We run GPAW with r2SCAN+D3(BJ) on BaSe (rock salt) and change the thickness of a film with (001) faces until the minimum direct gap lands on 2.28 eV, within 0.01 eV. Here the calculations cover 6.7, 10, 13.3 and 16.7 Å and no other settings.

Running first at 16.7 Å, we get 2.24 eV.

Starting at an end of the range, we get a value that is too low. That leaves one direction to search in. 13.3 Å comes next and gives 2.28 eV.

We now hit 2.28 eV within the tolerance, which finishes the search after two runs.